The aim here is a volume per atom of 31.057 Å³ for NaSbTe2 (R-3m), accurate to 0.030 Å³, and the setting to vary is the strain along [0001] under uniaxial stress. All runs use PBEsol in VASP 6.6.1. The calculations are limited to a fixed set of settings, namely 0, +1.2, +2.4 and +3.6 %, and no values in between are available.

The first run, at +3.6 %, gives 31.446 Å³. The value so far is too high. Since stretching a crystal usually gives it more volume, the next setting should lie on the side this indicates, and so we take +1.2 %, which gives 31.058 Å³. With this the target of 31.057 Å³ is reached within the tolerance, and the search ends after two runs.